This search looks for a crystal with a Debye temperature of 174.31 K, within 20.00 K, among 11 crystals of space group P3m1. Each candidate is calculated separately with PET-OMat-S as implemented in UPET 0.3.1.

For each candidate, the volume per atom from earlier calculations is given in the following table.

```
candidate    volume per atom (Å³)
TiNb2MoN4                    10.5
AlIn2N3                      14.2
Hg6TeSeS4                    29.2
Sc3Ga5N8                     12.9
HfWCN                        11.3
Co4NiRh                      11.6
Zn3Cd3TeS5                   24.5
Ni3CuAg2                     13.4
MnFeCo                       10.3
AlFeAsN                      15.8
Ti2NbVCr2N6                   9.4
```

Within crystals of space group P3m1, earlier results associate a larger volume per atom mostly with a lower Debye temperature, which guides the choice. For the first candidate, Sc3Ga5N8, the Debye temperature comes out as 530.80 K. This is above the target, so a crystal with a larger volume per atom is taken next: Zn3Cd3TeS5, with a volume per atom of 24.5 Å³. It gives 230.12 K. Since the value exceeds the target, the search moves to a larger volume per atom and takes Hg6TeSeS4 (29.2 Å³). Its result is 152.63 K. The volume per atom of the wanted crystal is expected to lie between 24.5 Å³ and 29.2 Å³, according to the results to date and the rule that guided the search. No untried candidate falls within these bounds, so the search ends here. The closest value, 152.63 K, was obtained for Hg6TeSeS4.